For CsPbHCO3 (P-6m2), the pressure was sought at which the lattice parameter c equals 4.738 Å, within 0.010 Å. The answer was obtained from PET-OMat-S calculations in UPET. The settings at which runs are possible are limited to 0, 1.5, 3 and 4.5 GPa.

At 1.5 GPa, the first run gave 4.813 Å. So far the value is too high. The next setting, 3 GPa, was picked on the side indicated by the fact that pressure usually shortens the lattice parameters, and it gave 4.738 Å. The tolerance is met by this value, so the search was concluded.